Using MS2 in GPAW 26.7.0, we calculate the density of one candidate at a time, looking among 12 crystals of space group P-6m2 for one that gives 5.80 g/cm³ within 0.10 g/cm³.

For every candidate, the mean atomic mass is already known. The table lists it.

```
candidate,mean atomic mass (u)
NaSrCO3F,27.09
Be2GaN2Cl,25.20
BaLiAs,73.06
BaLiP,58.41
Cu2TeSe,83.42
KSrCO3F,29.39
Ba2TlPCl2,96.82
BaCuAs,91.93
K3BrCl2,44.68
Ag3BrCl2,79.07
SiGe,50.36
RbSrCO3F,36.01
```

Among crystals of space group P-6m2, earlier results show that the density is mostly higher when the mean atomic mass is higher. This guides our choice of candidate.

Our first calculation is for SiGe, with a result of 3.91 g/cm³. Too low. The next candidate should have a higher mean atomic mass, so we take Cu2TeSe, at 83.42 u, and get 7.69 g/cm³. From a linear estimate through the last two points, the target lay near a mean atomic mass of 66.89 u. The nearest candidate left was BaLiAs, with 73.06 u. Its result was 4.50 g/cm³. A linear estimate from the last two results suggests a mean atomic mass of about 77.28 u. Among the crystals still left, Ag3BrCl2 is nearest, at 79.07 u. Its result is 5.86 g/cm³. We are now close enough to the target of 5.80 g/cm³, and this crystal is the one we wanted.